This search goes through 8 zinc-doped crystals that contain mercury one at a time, calculating the substitution energy with MACE-MPA-0 in MACE 0.3.16, until one reaches 0.423 eV within 0.050 eV.

The table gives the distance to the site's neighbours of each candidate, taken from earlier calculations.

| candidate | crystal structure | defect | mean distance to neighbours (Å) |
|---|---|---|---|
| CdHgS2 | R3m | Zn-doped, cell of 28 atoms | 2.3848 |
| HgPt3 | Cu3Au type | Zn-doped, cell of 32 atoms | 2.8019 |
| MgHgS2 | P-4m2 | Zn-doped, cell of 32 atoms | 2.3917 |
| GaHg2PtPb2 | R-3m | Zn-doped, cell of 24 atoms | 2.9071 |
| Hg2TeSe | P3m1 | Zn-doped, cell of 36 atoms | 2.6411 |
| Mg5Hg3 | P6_3/mcm | Zn-doped, cell of 32 atoms | 3.0187 |
| AlAgHg2S4 | I-42m | Zn-doped, cell of 40 atoms | 2.4161 |
| HgSe | P3_221 | Zn-doped, cell of 24 atoms | 2.5042 |

The choice is guided by earlier results for zinc-doped crystals that contain mercury: in these, a larger distance to the site's neighbours usually comes with a higher substitution energy.

1. Starting with Zn-doped HgSe, we obtain -0.728 eV.
2. The result is below the target, so we moved to Zn-doped GaHg2PtPb2, whose distance to the site's neighbours is larger at 2.9071 Å. It gives 0.023 eV.
3. That is too low, so next is a crystal with a larger distance to the site's neighbours: Zn-doped Mg5Hg3, at 3.0187 Å. It gives 0.392 eV.

So this is the one, and the search is complete after three runs.